For Fe3CoNi2 (Pmmm) we seek the pressure that brings its lattice parameter b to 3.5219 Å, allowing a tolerance of 0.0020 Å. The calculations are run with PBE in VASP. Only the settings 0, 2.5, 5 and 7.5 GPa can be computed. Intermediate values are not available.

At 0 GPa the calculation gives 3.5460 Å. It is known that pressure usually shortens the lattice parameters. With the present result too high, that points us towards 2.5 GPa, and the calculation there gives 3.5324 Å. Drawing a straight line through the two most recent results, we expect the target near 4.4 GPa. We therefore run at 5 GPa, the closest setting to hand, and obtain 3.5210 Å. This meets the target of 3.5219 Å within the tolerance, and the search ends after three runs.